We search for the pressure that brings the mean nearest-neighbour distance of Ni6Pt2Si7Ge (Pm) to 2.2604 Å. The tolerance is 0.0020 Å. All runs use PET-OMAD-S in UPET 0.3.1. We can run at 0, 5, 10 and 15 GPa. No other settings are possible.

We start at 0 GPa. The result is 2.3067 Å.
The current value is too high. The next setting follows from physics, because pressure usually brings the atoms closer together. We choose 10 GPa. It yields 2.2746 Å.
Drawing a straight line through the last two results gives about 14.4 GPa. The nearest setting we can use is 15 GPa. There the value is 2.2613 Å.
This is within the tolerance of the target, 2.2604 Å. The search ends here, after three runs.

The following table collects every run, in order of execution.

| pressure (GPa) | mean nearest-neighbour distance (Å) |
|---|---|
| 0 | 2.3067 |
| 10 | 2.2746 |
| 15 | 2.2613 |